The search covers 11 crystals of space group P3m1 that contain sulfur. The goal is an elastic constant C11 of 48.61 GPa, within 2.00 GPa. Each candidate is calculated in turn with PET-MAD-S 1.6 in UPET 0.3.1. The table below gives the formation energy of each candidate, taken from earlier calculations.

```
candidate    formation energy (eV/atom)
ZnHgS2                            -0.59
Mg3Zn3Se2S4                       -1.29
Cd2SeS                            -0.79
Hg4TeSeS2                         -0.20
Cd4TeS3                           -0.73
MgZn2Cd3S6                        -1.01
HgPbSeS                           -0.35
Cd6Se5S                           -0.77
Zn4TeS3                           -0.85
MgZn2SeS2                         -1.17
Hg4TeS3                           -0.19
```

Earlier results for crystals of space group P3m1 that contain sulfur show that a higher formation energy mostly goes with a lower elastic constant C11. This guides the choice among the candidates.

The search starts with Mg3Zn3Se2S4. The result is 96.20 GPa.

This is above the target. A candidate with a higher formation energy is needed, and HgPbSeS (-0.35 eV/atom) is chosen. It gives 48.39 GPa.

Its value meets the target of 48.61 GPa. This is the crystal that was looked for.